Finding the strain along [100] under uniaxial stress that gives CoNi2Cu3Sn2 (Pm) a set density

The task: find the strain along [100] under uniaxial stress that gives CoNi2Cu3Sn2 (Pm) a density of 9.311 g/cm³, within 0.009 g/cm³. We calculate with MACE-MPA-0 in MACE 0.3.16. Our data set gives results at -3, -1.5, 0, +1.5 and +3 % only.

We begin with -3 %. This gives 9.402 g/cm³. Our current result is too high. Because stretching a crystal usually lowers its density, we choose -1.5 % next. That run gives 9.357 g/cm³. We draw a straight line through the last two results. It hits the target near 0.0 %. We run at 0 %, the closest setting, and get 9.311 g/cm³. We are within the tolerance now, and the search stops after three runs.